**Screening crystals of space group R-3c that contain aluminium for a target density**

The aim is to find which of 15 crystals of space group R-3c that contain aluminium has a density of 5.415 g/cm³, within 0.100 g/cm³. The density is calculated for one candidate at a time with PBEsol in Quantum ESPRESSO. Known values of mean atomic mass for all candidates are listed here.

| candidate | mean atomic mass (u) |
|---|---|
| TaAl5 | 53 |
| LaAlSe3 | 81 |
| Al5Ni | 32 |
| Al5Co | 32 |
| Al5Rh | 40 |
| AlInS3 | 48 |
| AlGaS3 | 39 |
| LaAlS3 | 52 |
| AlBO3 | 17 |
| AlGaO3 | 29 |
| Al2O3 | 20 |
| Al2S3 | 30 |
| AlH3 | 8 |
| AlCl3 | 33 |
| AlInO3 | 38 |

The choice is guided by earlier results for crystals of space group R-3c that contain aluminium: a higher density is mostly found where the mean atomic mass is higher.

The first candidate is AlGaO3, with a density of 5.229 g/cm³. The value falls short of the target, so the search moves to a higher mean atomic mass. Al5Ni, at 32 u, gives 3.652 g/cm³. For Al5Ni, the result departs from the rule of thumb and moves away from the target. Factors besides mean atomic mass play a role here. The search proceeds. To bring the value up, TaAl5 is calculated next, with a higher mean atomic mass of 53 u. It yields 5.476 g/cm³. With this result the target of 5.415 g/cm³ is met, and the search stops after three runs.